Calculations with UPET 0.3.1 at the PET-OMat-S+D3(BJ) level are employed to determine the biaxial strain in the (0001) plane at which the volume per atom of GaIn5As5P (P3m1) equals 27.4 Å³ within 0.1 Å³. In practice this question can only be addressed at -1.5, -0.75, 0, +0.75 and +1.5 %, since these are the only settings at which runs are possible.

The search begins at 0 %, where the result is 27.1 Å³.
The result so far was too low, and since stretching a crystal usually gives it more volume, the next run used +1.5 %, which gave 27.7 Å³.
The last two results, joined by a straight line, point to a setting of about +0.75 %. The nearest one, +0.75 %, gives 27.4 Å³.
This value is within the tolerance of the target, so no further runs were needed, and the search was complete after three runs.